Finding the pressure that gives Ta3Ni2Si (Fd-3m) a target volume per atom

At which pressure does the volume per atom of Ta3Ni2Si (Fd-3m) reach 13.87 Å³, within 0.03 Å³? I answer this with PBEsol calculations in VASP. My calculations cover 0, 2.5, 5, 7.5 and 10 GPa and nothing else.

The run at 7.5 GPa comes first and gives 13.69 Å³.

The last result was too low. Since pressure lowers the volume per atom, the target lies toward 5 GPa, and that run gave 13.82 Å³.

The last step went the right way but not far enough, so I go on to 2.5 GPa. It gives 13.97 Å³.

The search ends without a match. The target, 13.87 Å³, falls between the results for the neighbouring settings 2.5 GPa and 5 GPa, and neither result is within the tolerance. My best run is 5 GPa, with 13.82 Å³. A linear estimate between the two gives about 4.2 GPa.